## Search among crystals that contain copper for a given Fermi velocity

The target was a Fermi velocity of 5.06 ×10⁵ m/s, within 0.20 ×10⁵ m/s, among 12 crystals that contain copper. Each candidate was calculated separately with r2SCAN+D3(BJ) in VASP.

The mean nearest-neighbour distance of each candidate was known from earlier calculations and is listed in the table below.

| candidate | mean nearest-neighbour distance (Å) |
|---|---|
| CuN2 (fluorite) | 2.051 |
| CuTe (rock salt) | 2.709 |
| CuS (wurtzite) | 2.217 |
| CuS (Pmmn) | 2.252 |
| CuSe (zinc blende) | 2.342 |
| CuSe (wurtzite) | 2.334 |
| CuF (I4/mmm) | 2.145 |
| CuS (zinc blende) | 2.222 |
| CuS (rock salt) | 2.411 |
| Cu2AsCl (P3m1) | 2.352 |
| CuSe (rock salt) | 2.534 |
| CuBr2 (C2/m) | 2.408 |

Earlier results for crystals that contain copper had shown that those with a larger mean nearest-neighbour distance mostly had a higher Fermi velocity. This guided the choice of candidates. The first candidate was CuS (rock salt), with a Fermi velocity of 7.85 ×10⁵ m/s. A result that high called for a smaller mean nearest-neighbour distance. The next candidate, CuS (wurtzite), with a mean nearest-neighbour distance of 2.217 Å, gave 4.54 ×10⁵ m/s. The linear estimate from the last two results pointed to a mean nearest-neighbour distance of about 2.247 Å, and CuS (Pmmn), whose mean nearest-neighbour distance was 2.252 Å, came closest of the remaining crystals. It gave 4.30 ×10⁵ m/s. With CuS (Pmmn), the result went the wrong way despite the rule of thumb, which showed that the mean nearest-neighbour distance alone did not settle the matter. The search was continued. A result that low called for a larger mean nearest-neighbour distance. The next candidate, CuSe (wurtzite), with a mean nearest-neighbour distance of 2.334 Å, gave 5.01 ×10⁵ m/s. This crystal was the one sought, and no further candidates were examined.